Here the goal is an effective electron mass of 0.42 mₑ, to within 0.02 mₑ, and the candidates are 10 crystals of two elements. Using PW91 in GPAW, we calculate them one at a time. The structures themselves were not relaxed in these calculations. That step had been done earlier with PBEsol. Earlier calculations already give the band gap of each candidate, as listed below.

| candidate | band gap (eV) |
|---|---|
| SrS (rock salt) | 2.43 |
| SiO2 (P3_221) | 5.88 |
| SiS2 (P3_221) | 2.34 |
| B2O3 (P3_121) | 6.47 |
| Al2O3 (P3_121) | 3.72 |
| SiSe2 (I-42d) | 2.32 |
| ZnS (P6_3mc) | 2.23 |
| In2O3 (P3_121) | 0.36 |
| Ga2O3 (P3_121) | 1.81 |
| GeSe2 (I-42d) | 1.41 |

Past results for crystals of two elements point the way, since a larger band gap in these crystals has mostly come with a larger effective electron mass.

We start with SiO2, which comes out at 0.76 mₑ. That is too high, so the next pick has a smaller band gap: Al2O3, at 3.72 eV. It gives 0.41 mₑ. So this is the crystal we set out to find, and it took two runs to get there.